We search 11 crystals that contain magnesium for a band gap of 1.137 eV, within 0.090 eV, with one PBE calculation in VASP per candidate. From earlier calculations, the candidates have the following formation energies.

```
candidate,structure,formation energy (eV/atom)
Mg10GeBi,C2,-0.028
Mg2Zn3Cd2S7,R3m,-0.908
Mg2ZnCdS4,Pm,-1.060
MgPb4Se2S3,Cm,-0.680
SrMgO2,Pnma,-2.641
MgCd2SnS4,Pmm2,-0.679
MgCdSe2O8,C2/m,-1.143
Mg3Cd3TeS5,P31m,-0.954
MgCu5O6,P3m1,-0.791
CaMgPt6O8,Pm-3,-0.948
MgCd2TeSe2,P3m1,-0.715
```

For crystals that contain magnesium, earlier results indicate that the band gap is mostly smaller where the formation energy is higher. This guides the choice.

Mg2ZnCdS4 comes first and gives 2.190 eV. A higher formation energy should lower the result, so MgCd2SnS4 (-0.679 eV/atom) is calculated next, giving 1.186 eV. This crystal matches the target of 1.137 eV within tolerance and is the one sought, found after two runs.